Calculations with MACE-MPA-0+D3(BJ) in MACE tell us at which biaxial strain in the (0001) plane the density of Mo2TeSe2S (P3m1) equals 6.781 g/cm³ within 0.010 g/cm³. The available runs use 0, +0.5, +1 and +1.5 %, and nothing lies in between.

Starting at 0 %, we find 6.810 g/cm³. The current result is too high. Since stretching a crystal usually lowers its density, the next run moves to +1 %, which gives 6.707 g/cm³. A linear estimate gives about +0.28 %. Since +0.5 % is the nearest available setting, we run it and get 6.758 g/cm³. The target of 6.781 g/cm³ lies between the results for 0 % and +0.5 %, two neighbouring settings, but neither result falls within the tolerance. The closest is +0.5 %, with 6.758 g/cm³. A straight line between the two results reaches the target at about +0.28 %.